### Finding the strain along [0001] under uniaxial stress at which ZnSiN2 (R-3m) reaches a set c-axis lattice thermal conductivity at 300 K

The task is to find the strain along [0001] under uniaxial stress at which ZnSiN2 (R-3m) has a c-axis lattice thermal conductivity at 300 K of 5.5 W/(m K), within 0.1 W/(m K). The runs use PET-MAD-S 1.6 in UPET 0.3.1. At settings other than 0, +0.8, +1.6 and +2.4 %, no runs are possible.

Run one is made at 0 % and gives 6.4 W/(m K). At the outermost setting the value was already too high. The remaining settings therefore all lie on one side, and +0.8 % comes next, giving 5.5 W/(m K). The search therefore ends here, after two runs, with a result close enough to 5.5 W/(m K).